**Which biaxial strain in the (11-20) plane yields the wanted band gap in Gd2SO2 (P-3m1)**

Which biaxial strain in the (11-20) plane gives Gd2SO2 (P-3m1) a band gap of 1.792 eV? A deviation of up to 0.010 eV is accepted. The band gap is calculated with PBEsol in VASP. The available settings are 0, +0.75, +1.5 and +2.25 %. No others can be computed.

At 0 %, the result is 2.005 eV. The value from the first run is too high. That run used an extreme setting, so every remaining setting lies on one side. We try +0.75 % next and get 1.935 eV. A straight line through the last two runs reaches the target near +2.28 %. The nearest available setting is +2.25 %, which gives 1.785 eV. Close enough to the target of 1.792 eV. The search ends after three runs.